**Effective hole mass of Ga3InSe4 (Cm) as a function of biaxial strain in the (100) plane**

The biaxial strain in the (100) plane is sought at which Ga3InSe4 (Cm) has an effective hole mass of 0.26 mₑ, with a tolerance of 0.01 mₑ. Calculations with r2SCAN+D3(BJ) in VASP decide the question. The set of permitted settings is restricted to -1.6, -0.8, 0, +0.8 and +1.6 %.

Starting at 0 %, the result is 0.28 mₑ. The value is above the target. To find which way the setting must move, a second run is made at -0.8 %, which gives 0.30 mₑ. A straight line through the last two runs reaches the target at about +0.80 %. The nearest available setting is +0.8 %, which gives 0.26 mₑ. With this result the target of 0.26 mₑ is reached within the tolerance, and the search stops.

A complete record of the runs, in the order carried out, is given below.

```
strain (%)  hole mass (mₑ)
0                     0.28
-0.8                  0.30
0.8                   0.26
```